For TiCr2Ge6 (C222), we vary the biaxial strain in the (001) plane and calculate the volume per atom with PET-OMat-S in UPET until it meets 14.8 Å³, within 0.1 Å³. Only the settings -4.5, -3, -1.5 and 0 % are available for runs.

Starting at -3 %, the calculation gives 14.2 Å³. The current result is too low, and stretching a crystal usually gives it more volume. The next run therefore uses 0 % and yields 14.8 Å³. With the result inside the tolerance around the target of 14.8 Å³, the search finishes after two runs.